At which biaxial strain in the (001) plane does the volume per atom of NiMo (P4/mmm) reach 12.666 Å³, within 0.010 Å³? To answer this I ran calculations with PBEsol in VASP. Please keep in mind that the runs are restricted to -0.8, 0, +0.8 and +1.6 %.

At +0.8 %, the first calculation gave 12.807 Å³.

It is known that stretching a crystal usually gives it more volume. As the value was too high, the next run used 0 %, and the result was 12.730 Å³.

Drawing a straight line through the last two results, one arrives at about −0.66 %. The closest setting available is −0.8 %, and it gave 12.669 Å³.

With this result the target is met within the tolerance, after three runs.